The task was to find the share of Ir replaced by Cu that brought the density of Ir (fcc) to 8.830 g/cm³, within 0.700 g/cm³. Calculations were done with PBEsol in VASP. The available runs covered 0, 25, 50, 75 and 100 % and no other settings.

The first run, at 75 %, gave 13.113 g/cm³. As the value was too high and the direction unclear, we made a second run at 100 %. The result was 9.291 g/cm³. This was within the tolerance, and the search ended after two runs.